The aim is to find the biaxial strain in the (100) plane at which the mean nearest-neighbour distance of Sr2HfRuO6 (I4/m) reaches 2.121 Å, to within 0.002 Å. This is answered with MACE-MPA-0 calculations in MACE. Calculations can be run only at the following settings: -2, -1, 0, +1 and +2 %.

Run one is made at 0 % and gives 2.146 Å. It is known that stretching a crystal usually moves its atoms apart. With the present value too high, the search therefore moves to -2 %, which returns 2.121 Å. The result is within tolerance, which concludes the search.